The biaxial strain in the (100) plane at which the Fermi velocity of VWC2 (Pmm2) reaches 3.077 ×10⁵ m/s, within 0.010 ×10⁵ m/s, is sought by calculations with PBE in FLEUR MaX-R8.1. The available settings are limited to -2.25, -1.5, -0.75 and 0 %.

The search is started at 0 %, where 2.919 ×10⁵ m/s is obtained. -0.75 % was chosen next and gave 2.999 ×10⁵ m/s. It was selected because the first run, made at an extreme setting, gave a value that was too low, which leaves only the settings on one side. A straight line through the last two runs reaches the target at about -1.48 %. The nearest available setting, -1.5 %, gives 3.077 ×10⁵ m/s. With this, 3.077 ×10⁵ m/s is reached within the tolerance, and no further setting is tried.